## Minimum direct gap across crystals that contain aluminium: finding a crystal with a set value

Problem: which of 15 crystals that contain aluminium has a minimum direct gap of 5.516 eV, within 0.200 eV? The minimum direct gap is calculated for one candidate at a time with WC in FLEUR. Structural relaxation was not part of these runs: it had been done before with PBEsol.

For every candidate, the mean atomic mass is known in advance:

| candidate | mean atomic mass (u) |
|---|---|
| Al6AsP5 (P3m1) | 32.64 |
| AlGaInSb3 (Imm2) | 96.13 |
| ScAl2GaN4 (P3m1) | 28.08 |
| ZnAlInO4 (R3m) | 38.74 |
| AlBP2 (R3m) | 24.93 |
| ScAlCu2O4 (P2/m) | 32.88 |
| AlHO2 (Pa-3) | 15.00 |
| AlAuTe2 (I-42d) | 119.79 |
| Al2InP3 (P3m1) | 43.62 |
| LiAlH4 (P-43m) | 6.33 |
| InAlN2 (R3m) | 42.45 |
| Al2GaInO6 (P-3m1) | 33.45 |
| Al2GaN3 (Immm) | 27.62 |
| AlN (rock salt) | 20.49 |
| Y2ScAlGaN5 (Cm) | 38.95 |

Earlier results for crystals that contain aluminium show that those with a higher mean atomic mass mostly have a smaller minimum direct gap. This guides the choice of the next candidate. The first candidate is Y2ScAlGaN5, whose minimum direct gap comes out as 1.385 eV. As the value falls short of the target, the next candidate should have a lower mean atomic mass. This is AlHO2, at 15.00 u, which gives 5.453 eV. With this crystal the search ends after two runs.